The biaxial strain in the (001) plane that gives Mg3Zn3Cd2O8 (Cm) a chosen in-plane stress

At which biaxial strain in the (001) plane does the in-plane stress of Mg3Zn3Cd2O8 (Cm) come to -2.36 GPa, within 0.20 GPa? Calculations with r2SCAN in VASP answer this. Runs are possible at -1.6, -0.8, +0.8 and +1.6 % only.

At +0.8 %, the first calculation gives 1.29 GPa.
The current value is too high. It is known that more stretching needs more tensile stress. This points the search to -0.8 %, and the run there gives -1.18 GPa.
A straight line through the last two runs reaches the target at about -1.56 %. The nearest available setting is -1.6 %, and it gives -2.44 GPa.
With this result inside the tolerance, the search concludes after three runs.

All runs appear below in the sequence in which they were carried out.

| strain (%) | in-plane stress (GPa) |
|---|---|
| 0.8 | 1.29 |
| -0.8 | -1.18 |
| -1.6 | -2.44 |